Among 11 crystals that contain nitrogen, one with a minimum direct gap of 4.747 eV, within 0.090 eV, is wanted. Calculations with GLLB-SC in GPAW treat one candidate at a time. The structures used here come from an earlier relaxation with PBEsol. For each candidate, the mean atomic mass is known in advance, as listed below.

| candidate | structure | mean atomic mass (u) |
|---|---|---|
| YSc2Ga3N6 | C2 | 39 |
| MgSiN2 | Pna2_1 | 20 |
| Ca2NCl | P-3m1 | 32 |
| Ge5SnN8 | I-4 | 42 |
| TiMoN2O2 | C2/m | 34 |
| Hf3Ge3N8 | R3 | 62 |
| Al3BN4 | C2/m | 18 |
| Sc3InN4 | C2/m | 38 |
| SiGeSnN4 | Pm | 39 |
| Ge2SiN4 | I-42d | 33 |
| ZrHf2Si2GeN8 | C2 | 49 |

Among crystals that contain nitrogen, a higher mean atomic mass has in earlier results mostly gone together with a smaller minimum direct gap. The search draws on this tendency.

A first calculation for Al3BN4 gives a minimum direct gap of 4.952 eV. Since the value is too high, the next candidate should have a higher mean atomic mass. For MgSiN2 (20 u), the result is 7.061 eV. The result for MgSiN2 moved away from the target, against the rule of thumb. The mean atomic mass is evidently not all that counts. The search continues. The next candidate, Ge5SnN8, has a higher mean atomic mass of 42 u, since the last result was too high. It gives 2.687 eV. Through the two latest results we draw a straight line, which meets the target near a mean atomic mass of 32 u. We take Ca2NCl, with 32 u, and obtain 4.699 eV. The result falls within the tolerance around the target. This crystal is therefore the one looked for, found after four runs.